**Tuning the transverse strain of Zn2SeS (P3m1) through the strain along [11-20] under uniaxial stress**

We search for the strain along [11-20] under uniaxial stress that gives Zn2SeS (P3m1) a transverse strain of 0.538 % within 0.060 %. The transverse strain is calculated with PET-OMat-S in UPET. Only the settings -2, -1, +1 and +2 % are available for calculation.

At +1 %, the first run yields -0.283 %.

The last result was too low. The relevant physical fact is that a crystal that is stretched in one direction usually shrinks across it. Accordingly, -2 % was chosen next. This run gave 0.539 %.

This is within the tolerance. The search is complete.